Finding the strain along [0001] under uniaxial stress that gives Ga3InO6 (R3) the wanted volume per atom

I looked for the strain along [0001] under uniaxial stress that brings the volume per atom of Ga3InO6 (R3) to 10.347 Å³, within 0.008 Å³, using PET-OMAD-S in UPET 0.3.1. Only -1.5, -0.75, 0, +0.75 and +1.5 % are available as settings for the runs, so intermediate values can't be checked directly.

I started at 0 % and got 10.424 Å³. The value so far is too high. Since stretching a crystal usually gives it more volume, the next setting to try is −0.75 %, which gave 10.384 Å³. From the last two runs, a linear estimate gives about −1.44 %. The next run is at −1.5 %, the closest setting available, and it gives 10.343 Å³. That sits within the tolerance of the target, so no further runs are needed. Total: three runs.